Search for the strain along [11-20] under uniaxial stress that brings the minimum direct gap of MoTe2 (P6_3/mmc) to 1.080 eV, within 0.005 eV, using rev-vdW-DF2 calculations in VASP 6.6.1. Possible settings for the runs: -2, -1, 0, +1 and +2 % only.

Run 1, at 0 %, gives 1.025 eV. Result below target, direction not yet known. A further run at -1 % gives 1.052 eV. From a linear estimate the target lies at about -2.0 %. The run at -2 %, as near as is available, gives 1.078 eV. That meets the target of 1.080 eV within tolerance. No further runs needed.

For reference, the full list of runs, in the sequence they were done:

| strain (%) | minimum direct gap (eV) |
|---|---|
| 0 | 1.025 |
| -1 | 1.052 |
| -2 | 1.078 |